At what biaxial strain in the (110) plane does the strain normal to the plane of SrF2 (fluorite) reach 1.251 %, to within 0.100 %? We answer this with MACE-MPA-0 calculations in MACE. Calculations are available only at -1.6, -0.8, +0.8 and +1.6 %, so the answer has to be one of these settings.

At +1.6 %, the starting point, the result is −1.216 %. The value so far is too low. Since a crystal that is stretched in a plane usually gets thinner across it, the next setting to try is −0.8 %, which gives 0.637 %. A straight line through the last two runs reaches the target at about −1.60 %. The nearest available setting is −1.6 %, which gives 1.290 %. This lies within the tolerance, so 1.251 % counts as reached after three runs in total.